### Searching crystals that contain niobium for a target formation energy

The question is which of the 12 crystals that contain niobium reaches a formation energy of −0.889 eV/atom within 0.100 eV/atom. Each candidate gets its own calculation with PBEsol in VASP 6.6.1.

The mean nearest-neighbour distance of each candidate is known from earlier calculations. The table lists it.

```
candidate   structure  mean nearest-neighbour distance (Å)
Ta2Nb2CrN5      P-6m2                               2.1701
TaNbCo4         P-6m2                               2.4711
Cs2TaNbO6      P4/mmm                               2.2176
Ta4NbC5          C2/m                               2.2123
BaCaTiNbO6       Pmmm                               2.1461
TaNbCo6        P4/mmm                               2.5335
Sr2ScNbO6      P4/mmm                               2.1270
TaNb3As2P2       Pmm2                               2.5472
TaNbW4          F-43m                               2.7789
HfNb2Mo2N5       I4mm                               2.1569
NbNi4            I4/m                               2.4920
TiNbSe4          Cmmm                               2.4985
```

For crystals that contain niobium, earlier results link mean nearest-neighbour distance and formation energy. A larger mean nearest-neighbour distance usually comes with a higher formation energy. The next candidate is chosen on this basis. The search starts with Sr2ScNbO6. The result is −3.186 eV/atom. This is below the target. A candidate with a larger mean nearest-neighbour distance is needed, and TaNb3As2P2 (2.5472 Å) is chosen. It gives −0.888 eV/atom. Its value meets the target of −0.889 eV/atom. This is the crystal that was looked for.